The target is a volume per atom of 10.59 Å³ for RuO2 (rutile), with a tolerance of 0.03 Å³. The setting varied is the biaxial strain in the (001) plane. Each run uses PBEsol in Quantum ESPRESSO 7.5. Runs were possible only at the settings -2.4, -1.2, 0, +1.2 and +2.4 %.

The starting point is 0 %. It gives 10.29 Å³. The result so far is too low. It is known that stretching a crystal usually gives it more volume. The next run therefore uses +1.2 %. It gives 10.45 Å³. A straight line through the last two runs reaches the target at about +2.3 %. The nearest available setting is +2.4 %. It gives 10.59 Å³. The result falls within the tolerance. In total, the search took three runs.

The following table repeats each run from the text above in sequence.

| strain (%) | volume per atom (Å³) |
|---|---|
| 0 | 10.29 |
| 1.2 | 10.45 |
| 2.4 | 10.59 |